The biaxial strain in the (0001) plane at which the strain normal to the plane of SiC (wurtzite) reaches 0.35 %, within 0.04 %, was determined by calculations with Tersoff in LAMMPS. Runs can only be carried out at the following settings: -1, -0.5, +0.5 and +1 %.

The first run, at -0.5 %, gave 0.18 %. The run so far gave a value that is too low, and a crystal that is stretched in a plane usually gets thinner across it. This points towards -1 %, which was run next and gave 0.38 %. With this result the target of 0.35 % is reached within the tolerance, and the search was ended after two runs. An interpolation between the runs places exactly 0.35 % at about -0.925 %.